## Tuning the density of AlGa2As3 (P3m1) by biaxial strain in the (0001) plane

For AlGa2As3 (P3m1), we seek the biaxial strain in the (0001) plane giving a density of 5.012 g/cm³, with a tolerance of 0.020 g/cm³, from PET-OMAD-S+D3(BJ) calculations carried out in UPET 0.3.1. Calculations are available only at -1.5, 0, +1.5 and +3 %.

Starting at 0 %, we obtain 4.899 g/cm³.

It is known that stretching a crystal usually lowers its density. As the result was too low, the search moved to -1.5 % and obtained 5.008 g/cm³. The target of 5.012 g/cm³ is thus met within the tolerance, and the search stops here.